## Crystals of four elements: screening by effective hole mass

The aim is to identify, among 11 crystals of four elements, a crystal with an effective hole mass within 0.06 mₑ of 0.68 mₑ. The effective hole mass is obtained with WC in GPAW 26.7.0 for a single candidate at a time. Structural relaxation preceded these calculations and was carried out with PBEsol.

Earlier calculations provide the minimum direct gap for every candidate. These values are given in the following table.

| candidate | structure | minimum direct gap (eV) |
|---|---|---|
| ZnPbTeSe | P3m1 | 0.940 |
| TiSnPb2O6 | P4mm | 2.058 |
| Zn6Te3Se2S | Pm | 0.918 |
| LiTa2AuO6 | R3 | 1.664 |
| LuAlGa2O6 | R3 | 3.267 |
| SiGeSn2O8 | Cmmm | 1.399 |
| HfTiSn2O8 | C2/m | 2.016 |
| AlGaInP3 | Cm | 1.606 |
| NaZnHBr2 | Pmmm | 2.346 |
| Ba2InSbTe5 | Cmc2_1 | 0.791 |
| LiIn2AgSe4 | I-4 | 0.752 |

The choice follows a trend seen in earlier results for crystals of four elements, in which a larger minimum direct gap mostly goes with a larger effective hole mass. For NaZnHBr2, the first candidate, the calculation yields 0.80 mₑ. As the result exceeds the target, the next candidate should have a smaller minimum direct gap. TiSnPb2O6, with 2.058 eV, gives 0.65 mₑ. Its value lies within the tolerance, and this crystal is accordingly the one that was sought. The search required two runs.